Target: a maximum zone-centre phonon frequency without LO shift of 533 cm⁻¹, within 9 cm⁻¹. Candidates: 8 crystals that contain phosphorus. Each is calculated in turn with PET-MAD-S 1.6 in UPET 0.3.1.

For each candidate, the volume per atom was calculated earlier. The table below collects these values.

```
candidate   structure  volume per atom (Å³)
In4Sb2PN          R3m                27.128
Al6InAs6P        Imm2                23.283
GaIn3SbP3          Pm                26.431
Cd2PCl           P3m1                27.798
Al3Ga2InP6       P31m                21.231
Mo2P2O           R-3m                18.111
Rb4PCl          P-6m2                35.951
Ga3In3AsP5       P3m1                23.354
```

Earlier results for crystals that contain phosphorus show a trend. Those with a larger volume per atom mostly have a lower maximum zone-centre phonon frequency without LO shift. This guides the choice of candidates. Ga3In3AsP5 is calculated first. It gives 376 cm⁻¹. The result falls short. The search moves to a smaller volume per atom. The candidate is Mo2P2O, at 18.111 Å³. The result is 625 cm⁻¹. By a straight line through the last two points, the target needs a volume per atom of about 20.048 Å³. Of the remaining crystals, Al3Ga2InP6 is closest with 21.231 Å³. It yields 420 cm⁻¹. After three runs, the search is closed without a result. By the guiding rule and the values obtained, the wanted crystal should have a volume per atom between 18.111 Å³ and 21.231 Å³. No remaining candidate has a volume per atom in that range. The nearest value came from Mo2P2O, at 625 cm⁻¹.